### La2Zn3Pd4Ge3 (P6/mmm): choice of share of Pd replaced by Ni for a target lattice parameter c

PET-OMat-S calculations in UPET 0.3.1 are used to find the share of Pd replaced by Ni that gives La2Zn3Pd4Ge3 (P6/mmm) a lattice parameter c of 8.7878 Å. A result within 0.0400 Å counts as a match. Only 0, 25, 50, 75 and 100 % can be used as settings.

First run: 8.4551 Å at 50 %. This falls short of the target. To learn which way the value moves, the next run is at 0 %. The result is 8.8032 Å. The target is met at 0 %, where the value is 8.8032 Å.